**MgSnPbBr6 (P312): finding the right pressure for a target minimum direct gap**

What pressure puts the minimum direct gap of MgSnPbBr6 (P312) at 2.766 eV? Within 0.040 eV is good enough. We try settings one by one with GLLB-SC in GPAW. The geometries here were relaxed with PBEsol first. These calculations used them as they were. We can't pick any setting we like. We can run at 0, 2, 4, 6 and 8 GPa, and only there.

Start with 6 GPa. It comes out at 2.944 eV. We're above the target. Which way to move? One run can't say. So we try 4 GPa, and get 3.124 eV. Draw a straight line through the last two runs. It hits the target at about 8.0 GPa. The nearest setting we can use is 8 GPa. There we get 2.761 eV. So the answer is 8 GPa, with 2.761 eV. We needed three runs to get there.

The table below lists every run so far, in order.

| pressure (GPa) | minimum direct gap (eV) |
|---|---|
| 6 | 2.944 |
| 4 | 3.124 |
| 8 | 2.761 |